Which of 11 crystals of space group R3 reaches a maximum zone-centre phonon frequency without LO shift of 200.83 cm⁻¹ within 10.00 cm⁻¹? We answer this by calculating each candidate in turn with PET-OMat-S in UPET.

We start from the mean atomic mass, which the table gives for each candidate.

| candidate | mean atomic mass (u) |
|---|---|
| Co3PdPt3 | 124.1 |
| Fe3RuSi4 | 47.6 |
| Sc2AlGaO6 | 28.3 |
| V2IrRuO6 | 49.1 |
| VCuGe2O6 | 35.6 |
| YFeBi2O6 | 65.9 |
| Sc2FeCoO6 | 30.1 |
| CrFe3O6 | 31.6 |
| TiAl2BiO6 | 40.7 |
| Ti4Si3Ge | 43.5 |
| ZrTi2MnO6 | 33.8 |

The search draws on earlier results for crystals of space group R3, in which the maximum zone-centre phonon frequency without LO shift is mostly lower where the mean atomic mass is higher.

We begin with Ti4Si3Ge, which gives 381.48 cm⁻¹.

Too high. The next candidate, V2IrRuO6, has a higher mean atomic mass (49.1 u) and yields 592.76 cm⁻¹.

Against expectation from the mean atomic mass, the value for V2IrRuO6 lies further from the target. We carry on with the search. Since the value lies above the target, we choose a higher mean atomic mass and calculate Co3PdPt3 (124.1 u), which gives 200.16 cm⁻¹.

This crystal meets 200.83 cm⁻¹, and the search concludes.